## Which biaxial strain in the (0001) plane brings AlSb (wurtzite) to the set volume per atom

Target: a volume per atom of 27.1 Å³ for AlSb (wurtzite), within 0.1 Å³, to be reached by adjusting the biaxial strain in the (0001) plane. Runs use LDA in CP2K 2026.2. Possible settings: -4.5, -3, -1.5 and 0 % only.

First run at 0 % gives 28.4 Å³. Current result too high, and stretching a crystal usually gives it more volume, so the search moves to -3 %. Result: 27.1 Å³. This is within the tolerance, so the search ends.